Using PBEsol in SIESTA, calculate the mean nearest-neighbour distance of 17 crystals that contain molybdenum one by one until one comes to 2.669 Å within 0.040 Å. Known mean atomic mass for all candidates:

```
candidate  structure  mean atomic mass (u)
Hf3W2MoN6         P3                 90.26
K2MoCl6        Fm-3m                 42.98
Cr2Mo5          Fmmm                 83.39
MoSnO4        Pmn2_1                 46.44
V2MoO8          Cmm2                 29.62
ZrHfMo2N4       P2/m                 64.71
W3Mo2           C2/m                148.68
W2MoGe6         C222                 99.93
FeMo       CsCl type                 75.90
Ru3Mo           Pmmm                 99.79
WMoO6            P-1                 46.97
HfMoN2          Pmmn                 75.61
HfMoAs4           Cm                 95.69
TaMo3         P4/mmm                117.20
Mo2S3O3         C2/m                 42.01
Mo3Si3C5          Cm                 39.29
Ni3Mo           Pmmn                 68.01
```

For crystals that contain molybdenum, a higher mean atomic mass has mostly gone with a larger mean nearest-neighbour distance in earlier results. This guides the choice here.

1. Began with WMoO6 and got 1.793 Å.
2. Result below target. Next candidate W3Mo2, whose mean atomic mass of 148.68 u is higher. It gives 2.725 Å.
3. Result above target. Next candidate TaMo3, whose mean atomic mass of 117.20 u is lower. It gives 2.735 Å.
4. The result for TaMo3 moved away from the target, against the rule of thumb, so mean atomic mass is not all that counts. Carrying on. Since the last result is too high, tried Ru3Mo (a lower mean atomic mass, 99.79 u) and got 2.669 Å.

This crystal meets the target of 2.669 Å. Search ended after four runs.